**Search for a prescribed ionisation energy among films with (001) faces**

Using the unnamed code with PBE, we screen 14 films with (001) faces one by one for an ionisation energy of 5.3 eV within 0.1 eV.

The mean nearest-neighbour distance of each candidate is known from earlier calculations, as listed below.

| candidate | crystal structure | film | mean nearest-neighbour distance (Å) |
|---|---|---|---|
| SiGeO4(001) | P2_1/c | 9.4 Å | 1.74 |
| RbF(001) | rock salt | 17.2 Å | 2.84 |
| RbCl(001) | rock salt | 10.0 Å | 3.32 |
| PbS(001) | rock salt | 15.1 Å | 2.86 |
| PbSeO3(001) | P2_1/m | 12.8 Å | 1.89 |
| AgReO4(001) | I4_1/a | 14.5 Å | 1.88 |
| MgSiO3(001) | C2/m | 11.1 Å | 1.70 |
| MgO(001) | rock salt | 4.3 Å | 2.13 |
| Sr2Ca3Br10(001) | – | 11 Å, Sr at the surface | 2.92 |
| Mg3Zn2O5(001) | Immm | 22.7 Å | 2.10 |
| GeSnO4(001) | P2_1/c | 5.1 Å | 1.86 |
| MoPbO4(001) | I4_1/a | 6.2 Å | 1.90 |
| K2Au2GeSe4(001) | Fddd | 11.8 Å | 2.66 |
| BaF2(001) | Pnma | 8.0 Å | 2.58 |

Guided by earlier results, in which films with (001) faces with a larger mean nearest-neighbour distance mostly show a lower ionisation energy, the search proceeds accordingly.

For MgSiO3(001), the first candidate, the ionisation energy is 6.1 eV. The value is too high. MgO(001), with a larger mean nearest-neighbour distance (2.13 Å), gives 5.3 eV. With this result, the crystal matching 5.3 eV is found.